The goal is to find the biaxial strain in the (0001) plane that brings the density of WSe2 (P6_3/mmc) to 9.939 g/cm³, with a tolerance of 0.050 g/cm³. Each run is a GFN1-xTB calculation in tblite. You can only run the calculation at the following settings: -3, -1.5, 0, +1.5 and +3 %.

Starting at 0 %, we obtain 10.036 g/cm³.

We move to +3 %, since the value so far is too high and stretching a crystal usually lowers its density. This run gives 9.545 g/cm³.

One of the runs at 0 % and +3 % is above the target and the other below, so we go to +1.5 % in between. The result is 9.784 g/cm³.

No setting reaches the target. The neighbouring settings 0 % and +1.5 % give results on either side of 9.939 g/cm³, but neither is within the tolerance. The closest is 0 %, with 10.036 g/cm³. A straight line between the two results reaches 9.939 g/cm³ at about +0.6 %.